The target is a density of 5.14 g/cm³ for Sr2MnO4 (I4/mmm), with a tolerance of 0.01 g/cm³. We vary the biaxial strain in the (001) plane and compute each setting with CHGNet 0.3.0 in the chgnet package. The setup permits runs at -0.8, 0, +0.8 and +1.6 %. No intermediate or further settings enter the calculation.

The first run, at 0 %, gives 5.20 g/cm³.

The current value is too high. Since stretching a crystal usually lowers its density, the search moves to +1.6 %, which gives 5.09 g/cm³.

A straight line through the two latest runs points to about +0.87 %. The closest available setting, +0.8 %, returns 5.14 g/cm³.

The result meets the target of 5.14 g/cm³ within the tolerance, so the search stops here.